For PbTiO3 (P4mm), we look for the pressure that brings the lattice parameter c to 3.8887 Å, within 0.0100 Å. Each run uses PBEsol in CP2K. We can only run calculations at 0, 4, 8 and 12 GPa, so those are the settings we have to work with.

The first run, at 0 GPa, gives 4.1239 Å.
Right now we are too high. Here the physics helps: pressure usually shortens the lattice parameters. That points us to 8 GPa, which gives 3.9287 Å.
We move in the right direction, just not far enough. Next comes 12 GPa, and it gives 3.8862 Å.
That is within the tolerance, so we stop here after three runs.
Reading between the runs, we'd reach exactly 3.8887 Å at about 11.76 GPa.